The mean nearest-neighbour distance of Ti3SbO2 (P-3m1) depends on the pressure, and SOGGA11 runs in VASP are used to find where it reaches 2.2395 Å, within 0.0020 Å. Runs are available only at the following settings: 0, 3, 6, 9 and 12 GPa.

At 0 GPa, the first run yields 2.2861 Å. 3 GPa is chosen next because the value is too high and pressure usually brings the atoms closer together. The calculation returns 2.2728 Å. The result moved toward the target but fell short, so the next run is at 6 GPa, further on. It gives 2.2606 Å. The linear estimate from the last two runs is about 11.2 GPa. The run at 12 GPa, the closest available setting, gives 2.2385 Å. The target of 2.2395 Å is met within the tolerance after four runs.